# Which pressure brings NaN3 (R-3m) to the wanted elastic constant C11?

We calculate the elastic constant C11 of NaN3 (R-3m) with PBEsol in VASP at several values of the pressure, and stop when it reaches 58 GPa within 1 GPa. We restrict the search to 0, 1.5, 3 and 6 GPa, since the setup allows runs at these settings only.

We start at 0 GPa and get 35 GPa.

Because the first run starts at the end of the available range and falls short of the target, the search continues only on the remaining side. Setting 1.5 GPa follows and yields 42 GPa.

The last two runs define a straight line that meets the target at roughly 4.9 GPa. We take 6 GPa, the nearest available setting, and obtain 59 GPa.

We meet the target of 58 GPa at 6 GPa, with 59 GPa. This takes three runs altogether.